To find which of 10 crystals of space group P3m1 has a minimum direct gap of 2.84 eV within 0.05 eV, I calculated the candidates one by one with HSE06@PBE in GPAW. I took the geometries from a prior relaxation with PBE. The following table lists the mean atomic mass of each candidate, which was known before the search.

```
candidate	mean atomic mass (u)
AlGa5In2N8	44.8
Al6AsP5	32.6
Ga6AsP5	54.0
MgGeO2	32.2
MgZn5Pb2Te8	111.7
ZnCd3S4	66.4
MgZn5Cd2Te8	99.8
MgSiN2	20.1
LiGaO2	27.2
GaIn2AsP2	72.7
```

Earlier results for crystals of space group P3m1 show that those with a higher mean atomic mass mostly have a smaller minimum direct gap. I used this to guide the choice of the next candidate. The first candidate is ZnCd3S4, whose minimum direct gap comes out as 2.09 eV. Because this is too low, I picked MgGeO2 next, with a lower mean atomic mass (32.2 u). The calculation yields 2.85 eV. This crystal is therefore the one I was looking for.